**Tuning the density of ZrHf2TiO8 (Cm) by pressure**

The question is which pressure gives ZrHf2TiO8 (Cm) a density of 6.72 g/cm³, within 0.01 g/cm³. Runs at several settings with r2SCAN in VASP 6.6.1 answer it. For reference, the available settings are 0, 2, 4 and 8 GPa, and no others.

At 0 GPa, the first calculation yields 6.45 g/cm³. A value that is too low calls for a change of setting, and pressure raises the density. The next choice is 4 GPa, with a result of 6.58 g/cm³. From the last two runs, a linear estimate gives roughly 8.3 GPa. The next run is at 8 GPa, the nearest available setting, with a result of 6.71 g/cm³. The result meets the target within the tolerance, which ends the search after three runs.